Which of 13 oxygen interstitials has a defect formation energy of -3.836 eV, within 0.100 eV? The defect formation energy is calculated one candidate at a time with r2SCAN+D3(BJ)-ATM in the unnamed plane-wave code. The following table gives the maximum shift of a host atom of every candidate. The values come from earlier calculations.

| candidate | crystal structure | defect | max. shift of a host atom (Å) |
|---|---|---|---|
| OsMo3 | Pm-3n | O interstitial, cell of 33 atoms | 0.227 |
| MoS2 | P6_3/mmc | O interstitial, cell of 25 atoms | 0.753 |
| CaF2 | fluorite | O interstitial, cell of 25 atoms | 1.623 |
| Be4CdSe2S3 | R3m | O interstitial, cell of 41 atoms | 0.421 |
| YAl2 | cubic Laves | O interstitial, cell of 49 atoms | 0.184 |
| CdO | P4_2/mnm | O interstitial, cell of 33 atoms | 0.861 |
| GeSnO4 | Cmmm | O interstitial, cell of 25 atoms | 0.704 |
| Ga4CdO7 | C2/c | O interstitial, cell of 25 atoms | 0.792 |
| ScInSiGeO7 | P1 | O interstitial, cell of 34 atoms | 0.913 |
| ScPd6Sb | P4/mmm | O interstitial, cell of 33 atoms | 0.326 |
| GeO2 | P3_221 | O interstitial, cell of 28 atoms | 0.930 |
| AlGa2InO6 | R3 | O interstitial, cell of 41 atoms | 0.675 |
| PtSnSe2S2 | P3m1 | O interstitial, cell of 25 atoms | 0.456 |

For oxygen interstitials, a larger maximum shift of a host atom mostly goes with a higher defect formation energy. The choice of candidate follows this.

1. The search begins with the O interstitial in ScPd6Sb. The calculated defect formation energy is 0.130 eV.
2. Too high. Next is the O interstitial in YAl2, whose maximum shift of a host atom is smaller at 0.184 Å. The result is -3.811 eV.

This crystal is the one that was looked for.